We ask what biaxial strain in the (001) plane brings the mean nearest-neighbour distance of GaInTl2Se4 (P2/m) to 2.8062 Å, allowing a deviation of 0.0007 Å. The answer is sought through calculations with PET-OMAD-S in UPET 0.3.1. Only the settings 0, +0.5, +1 and +1.5 % are open to calculation, which means that the value in question has to be located within this fixed set.

A first calculation at 0 % yields 2.7961 Å.

It is known that stretching a crystal usually moves its atoms apart. With the current value too low, this fixes the side on which the search must continue, and the run with +0.5 % returned 2.8009 Å.

The last two runs, joined by a straight line, suggest that the target is reached at about +1.05 %. We therefore take +1 %, the nearest setting, and obtain 2.8058 Å.

With this value inside the tolerance, the search comes to an end.

The table below summarises the full sequence of runs just described, from the first to the last.

```
strain (%)	mean nearest-neighbour distance (Å)
0	2.7961
0.5	2.8009
1	2.8058
```